**Search over biaxial strain in the (010) plane for a target mean nearest-neighbour distance in Zr2TiN3 (P2_1/m)**

Our aim was to locate the biaxial strain in the (010) plane at which Zr2TiN3 (P2_1/m) has a mean nearest-neighbour distance of 2.178 Å, allowing a deviation of 0.002 Å, and we did this through a series of SevenNet-0 calculations in SevenNet. The calculations could only be carried out at -2, -1, 0, +1 and +2 %, so the answer has to be read from these settings.

The search opened with a run at 0 %, which gave 2.213 Å.

The value obtained so far was too high, and since stretching a crystal usually moves its atoms apart, the search moved to -2 %, which gave 2.178 Å.

This brought the search to an end after two runs: the setting -2 % gives 2.178 Å, as close to 2.178 Å as required.